Identification of a crystal with a given density of states near the Fermi level among crystals of space group Pm-3m

The question is which of 12 crystals of space group Pm-3m has a density of states near the Fermi level of 0.43 states/eV per atom, within 0.03 states/eV per atom. The density of states near the Fermi level is calculated for one candidate at a time with LDA in PySCF 2.15.1. The crystal structures had previously been relaxed with PBEsol. The candidates are listed below with their mean atomic mass, which is known beforehand.

```json
[
  {"candidate": "Mn3GeC", "mean atomic mass (u)": 49.89},
  {"candidate": "Al3NiN", "mean atomic mass (u)": 30.73},
  {"candidate": "LaB6", "mean atomic mass (u)": 29.11},
  {"candidate": "GdRh3B", "mean atomic mass (u)": 95.36},
  {"candidate": "Fe3NiN", "mean atomic mass (u)": 48.05},
  {"candidate": "Al3InP4", "mean atomic mass (u)": 39.96},
  {"candidate": "Al3InSb4", "mean atomic mass (u)": 85.35},
  {"candidate": "Si", "mean atomic mass (u)": 28.09},
  {"candidate": "Mn3GaC", "mean atomic mass (u)": 49.31},
  {"candidate": "Mn3NiN", "mean atomic mass (u)": 47.50},
  {"candidate": "Mn3AlC", "mean atomic mass (u)": 40.76},
  {"candidate": "Ca3GeN", "mean atomic mass (u)": 41.37}
]
```

For crystals of space group Pm-3m, previous calculations indicate that the density of states near the Fermi level is mostly higher where the mean atomic mass is higher. The candidates are selected on this basis. The first candidate is Mn3NiN, whose density of states near the Fermi level comes out as 0.91 states/eV per atom. Being above the target, the result points to a crystal with a lower mean atomic mass. For LaB6, with 29.11 u, the calculation gives 0.12 states/eV per atom. A straight line through the two latest results reaches the target at a mean atomic mass near 36.33 u. With 39.96 u, Al3InP4 is the nearest remaining candidate and gives 0.44 states/eV per atom. The crystal sought has thereby been found, after three runs in total.